We require a crystal, from 11 crystals of space group Cmcm that contain carbon, whose maximum atomic spin moment is 6.72 μB (tolerance 0.01 μB). Each candidate is calculated in turn with VASP 6.6.1 at the PBE+U level.

Earlier calculations give the following values of volume per atom for the candidates.

```
candidate,volume per atom (Å³)
GdFe2SiC,13.4
EuOsC2,15.7
GdCo2SiC,13.3
EuMn2SiC,14.7
Eu2GdVC7,14.1
EuRuC2,15.4
Gd2CO5,13.0
EuRe2SiC,16.3
BaFe2C2O7,14.4
Eu3MoC7,15.3
GdFe2BC,11.9
```

Among crystals of space group Cmcm that contain carbon, a larger volume per atom has generally gone with a smaller maximum atomic spin moment in earlier results, and the search is steered accordingly.

First candidate: EuOsC2, giving a maximum atomic spin moment of 6.69 μB. The value falls short of the target. We therefore moved to EuRuC2, whose volume per atom is smaller at 15.4 Å³, and obtained 6.68 μB. Contrary to the rule of thumb, EuRuC2 took the value further from the target, which shows that more than the volume per atom is involved. Next comes Eu3MoC7, chosen for its smaller volume per atom of 15.3 Å³ because the last result was too low, and it yields 6.72 μB. That matches the target of 6.72 μB, so this is the crystal being looked for.